**Search over biaxial strain in the (001) plane for the band gap of Si3Ge3N8 (Pm)**

The question was at which biaxial strain in the (001) plane the band gap of Si3Ge3N8 (Pm) reached 3.95 eV, within 0.02 eV. It was answered with r2SCAN calculations in VASP. Runs were available for -1.5, -0.75, 0, +0.75 and +1.5 %, and only for these.

The run at 0 % came first and yielded 3.87 eV.

The value was below the target. With one run only the direction was unknown, so +0.75 % was tried next, giving 3.75 eV.

The straight line through the last two points crossed the target at about -0.50 %. At -0.75 %, the nearest setting, the result was 3.96 eV.

This lay close enough to 3.95 eV, and the search was ended after three runs.